Among 14 crystals that contain barium, a crystal with an elastic constant C12 of 50.03 GPa within 4.00 GPa is sought. The elastic constant C12 is calculated for one candidate at a time, with PBEsol in the unnamed code.

Values of mean nearest-neighbour distance from earlier calculations are available for all candidates. They are given below.

| candidate | structure | mean nearest-neighbour distance (Å) |
|---|---|---|
| Ba2TaAlO6 | Fm-3m | 2.1378 |
| BaNaTa2O6 | P4/mmm | 2.1713 |
| BaSr3 | Fm-3m | 4.0980 |
| BaSrTiNbO6 | F-43m | 2.1536 |
| Ba2Ca3As2O2 | I4/mmm | 2.6789 |
| BaSrMn2O6 | Fm-3m | 2.0760 |
| Ba2HfTaO6 | Fm-3m | 2.2057 |
| Ba3GaO5 | I4/mcm | 2.2210 |
| Ba2TiTaO6 | Fm-3m | 2.1793 |
| Ba3Sc2O6 | I4/mmm | 2.1951 |
| Ba2SrRuSe6 | R-3 | 2.6771 |
| BaAlBO3F2 | P-62c | 1.7300 |
| Ba2CdSe2F2 | P-4m2 | 2.6376 |
| Ba3Ti2SnO9 | P-3m1 | 2.1500 |

The choice is guided by earlier results for crystals that contain barium, in which a larger mean nearest-neighbour distance mostly came with a lower elastic constant C12.

The first candidate is BaSrMn2O6, with a calculated elastic constant C12 of 113.86 GPa.

With the result too high, Ba2Ca3As2O2 is calculated next, as its mean nearest-neighbour distance of 2.6789 Å is larger. The value obtained is 43.80 GPa.

From a straight line through the two most recent points, a mean nearest-neighbour distance of about 2.6253 Å is expected to meet the target. Among those left, Ba2CdSe2F2 (2.6376 Å) is nearest, and its result is 25.23 GPa.

For Ba2CdSe2F2, the result departs from the target, against the expected tendency. This shows that more than the mean nearest-neighbour distance is involved. The search proceeds. A smaller mean nearest-neighbour distance is sought because the last value is too low. The candidate Ba3GaO5 (2.2210 Å) is taken and gives 49.10 GPa.

The result for Ba3GaO5, 49.10 GPa, meets the target.